# Candidates among films that contain selenium for a required ionisation energy

Among 12 films that contain selenium, the one with an ionisation energy of 4.88 eV, within 0.06 eV, was sought. The ionisation energy was calculated for one candidate at a time with TPSS in VASP. The crystal structures had previously been relaxed with r2SCAN. The band gap of each candidate, as known from earlier calculations, is listed in the following table.

```
candidate          crystal structure    film  band gap (eV)
Pb5Se2S3(010)                   Immm  12.2 Å          1.318
Sn3TeSe2(100)                   Immm   8.7 Å          0.506
GeSn2Te2Se(11-20)               P3m1   6.4 Å          0.612
Zn3SeS2(11-20)                  P3m1   3.9 Å          2.967
LaSeF(11-20)                P6_3/mmc   8.4 Å          2.155
Pb2SeS(100)                   P4/nmm   8.6 Å          1.243
Sn3Te2Se(010)                   C2/m  13.1 Å          0.600
CuBiSeO(100)                  P4/nmm   3.9 Å          0.470
SnPbTeSe(11-20)                  R3m   8.8 Å          0.945
Cd3SeS2(010)                    Imm2  12.6 Å          1.450
Mg2SeS(100)                     Pmmn   9.4 Å          1.395
ZnSe(110)                zinc blende  10.0 Å          2.013
```

In the search, use was made of the tendency, seen in earlier results for films that contain selenium, of a larger band gap to go mostly with a higher ionisation energy.

The calculation for Cd3SeS2(010), taken first, gave 5.79 eV. This result is too high, so a candidate with a smaller band gap was taken next: CuBiSeO(100), with a band gap of 0.470 eV. It gave 3.77 eV. By a linear estimate from the two latest results, the target corresponds to a band gap of about 1.009 eV. The closest remaining candidate, SnPbTeSe(11-20) at 0.945 eV, yielded 4.52 eV. According to a linear estimate, a band gap of about 1.173 eV is required. The nearest candidate left is Pb2SeS(100), at 1.243 eV, which gave 4.49 eV. The result for Pb2SeS(100) moved away from the target, contrary to the rule of thumb, so the band gap does not alone determine the outcome. The search was continued. A crystal with a larger band gap was needed after this low value, and Mg2SeS(100), at 1.395 eV, was calculated, giving 4.92 eV. The search was accordingly concluded, this crystal being the one that was looked for.